This section seeks the thickness of a film with (100) faces at which MgSiN2 (Pna2_1) attains a mean nearest-neighbour distance of 1.7900 Å, to within 0.0020 Å, using PET-OMat-S+D3(BJ) as implemented in UPET. Calculations are available only at 5.3, 8, 10.6 and 13.3 Å, so the answer can be given only in terms of these settings.

At 5.3 Å, the initial run produces 1.7465 Å. The opening run used a setting at the limit of the range, and its value turned out to be too low. This left only one side of the range open, so the search moved on to 8 Å, where the value was 1.7658 Å.

Continuing in the same direction, since the last step did not go far enough, the next run at 10.6 Å gives 1.7805 Å. The last step went in the right direction but not far enough, so the next run is made further on, at 13.3 Å, giving 1.7893 Å. This falls within the tolerance around the target of 1.7900 Å, so the search closes after four runs.